### Selecting from crystals that contain gallium by minimum direct gap

To find a minimum direct gap of 2.6 eV, within 0.1 eV, among 12 crystals that contain gallium, we calculate the minimum direct gap of single candidates in turn, with r2SCAN in VASP 6.6.1. The atomic positions and cell shapes come from an earlier relaxation with r2SCAN+rVV10.

Each candidate's mean atomic mass is already available. The table below collects these values.

\begin{tabular}{lr}
\hline
candidate & mean atomic mass (u) \\
\hline
GaBAsP (R3m) & 46.6 \\
GaB2N3 (Cmcm) & 22.2 \\
GaBN2 (P-6m2) & 27.1 \\
GaIn2N3 (Cmcm) & 56.9 \\
GaBN2 (Pmm2) & 27.1 \\
AlGa2N3 (Fmm2) & 34.7 \\
GaBP2 (Aem2) & 35.6 \\
GaBN2 (Aem2) & 27.1 \\
Ga3AsSeS2 (Cm) & 61.0 \\
GaGeTe3 (P-31m) & 105.0 \\
GaBAs2 (Aem2) & 57.6 \\
GaGeBi3Se7 (P3m1) & 110.2 \\
\hline
\end{tabular}

To choose the next candidate, we use a trend seen in earlier results for crystals that contain gallium: where the mean atomic mass is higher, the minimum direct gap is mostly smaller. Our first candidate, Ga3AsSeS2, has a minimum direct gap of 0.6 eV. This is too low, so we turn to a crystal with a lower mean atomic mass: GaB2N3, whose mean atomic mass is 22.2 u. It gives 3.1 eV. Since we are above the target, we choose a crystal with a higher mean atomic mass. GaBP2, at 35.6 u, gives 1.0 eV. We fall short of the target, so the next candidate is GaBN2 (P-6m2), with a lower mean atomic mass of 27.1 u. Its result is 2.6 eV. That is close enough to the target of 2.6 eV, so this crystal is our answer.